Tuning the volume per atom of Si2Ge3Sn (I-4m2) by varying the strain along [001] under uniaxial stress

Goal: the strain along [001] under uniaxial stress at which Si2Ge3Sn (I-4m2) has a volume per atom of 23.489 Å³, within 0.010 Å³. Calculations with PBEsol in VASP. Choice of setting is restricted to -1, -0.5, 0, +0.5 and +1 %.

Start at +1 %, giving 23.537 Å³. The value is too high. Since stretching a crystal usually gives it more volume, the next setting is 0 %, which gives 23.440 Å³. By a linear estimate the target lies at about +0.51 %. Next run at +0.5 %, the nearest setting: 23.486 Å³. This is within tolerance, and the search ends after three runs.

The runs described above are listed below in the order they were made.

<table>
<tr><th>strain (%)</th><th>volume per atom (Å³)</th></tr>
<tr><td>1</td><td>23.537</td></tr>
<tr><td>0</td><td>23.440</td></tr>
<tr><td>0.5</td><td>23.486</td></tr>
</table>